Which of 13 crystals of space group Cm that contain sulfur has a band gap of 0.344 eV, within 0.080 eV, is determined with PBEsol in VASP 6.6.1, the band gap being calculated for one candidate at a time. The table below gives the mean atomic mass, which is known beforehand for each candidate.

```
candidate	mean atomic mass (u)
Ga4Te2SeS3	70.92
Cd3Hg3SeS5	98.19
Mg4Se3S	45.77
Ti5SeS3	46.05
ZrPtTe2S2	100.94
CuAg2Se2C3SN3	45.61
Zn8TeSeS6	57.62
Li4Sn2SO5	31.44
BeCu2SiSeS3	42.42
HfSn3Se2S6	73.74
Hg4Pb4SeS7	120.91
SnPb4TeS4	120.33
GeSnSb4S8	66.78
```

The choice is guided by earlier results for crystals of space group Cm that contain sulfur, in which those with a higher mean atomic mass mostly have a smaller band gap.

CuAg2Se2C3SN3 is calculated first and yields 1.801 eV.

Too high a value is obtained, so the search moves to a higher mean atomic mass. For Cd3Hg3SeS5, with 98.19 u, the result is 0.000 eV.

This is too low, so a crystal with a lower mean atomic mass is taken next: HfSn3Se2S6, with 73.74 u. It gives 0.318 eV.

With this result, the search is concluded. This crystal meets the target.